At which biaxial strain in the (0001) plane does CoNiSi4 (R-3m) reach a volume per atom of 12.800 Å³, to within 0.040 Å³? This is settled by r2SCAN calculations run in VASP. Only -2, -1, 0, +1 and +2 % are available as settings for the runs.

At 0 %, the first calculation returns 12.632 Å³.

With the value too low and the fact that stretching a crystal usually gives it more volume, +2 % is the next setting to run. It yields 12.992 Å³.

Fitting a straight line to the last pair of runs points to about +0.9 %. At +1 %, the nearest setting on offer, the result is 12.809 Å³.

That is within tolerance, so the search stops here.